I looked for one of 11 crystals that contain magnesium with a refractive index at 589 nm with excitons of 2.370 within 0.030, calculating the candidates one by one with G0W0+BSE in VASP 6.6.1. The structures had already been relaxed with r2SCAN before any of these calculations.

The table below lists each candidate together with its mean atomic mass, known beforehand.

| candidate | mean atomic mass (u) |
|---|---|
| Mg2TaAlO6 (Fm-3m) | 35 |
| MgF2 (rutile) | 21 |
| MgO (rock salt) | 20 |
| MgO (zinc blende) | 20 |
| MgS (P4_2/mnm) | 28 |
| MgO (CsCl type) | 20 |
| MgV2O6 (C2/m) | 25 |
| CaMgC2O6 (R-3) | 18 |
| MgMoO4 (I4_1/a) | 31 |
| Mg2SeS (P-4m2) | 40 |
| Mg5CdTe6 (P31m) | 83 |

Earlier results for crystals that contain magnesium show that those with a higher mean atomic mass mostly have a higher refractive index at 589 nm with excitons, and I used that to guide the choice.

Mg2TaAlO6 was calculated first and gave a refractive index at 589 nm with excitons of 2.128. That is too low, so the next candidate had a higher mean atomic mass: Mg2SeS, at 40 u. It gave 2.276. With the result too low, I turned to Mg5CdTe6, which has a higher mean atomic mass (83 u), and obtained 2.724. No luck, I'm sorry to say. The search is done, and whilst the results and the guiding rule suggest a mean atomic mass somewhere from 40 u to 83 u, there isn't an untried candidate within those bounds. Of everything tested, Mg2SeS came nearest, at 2.276.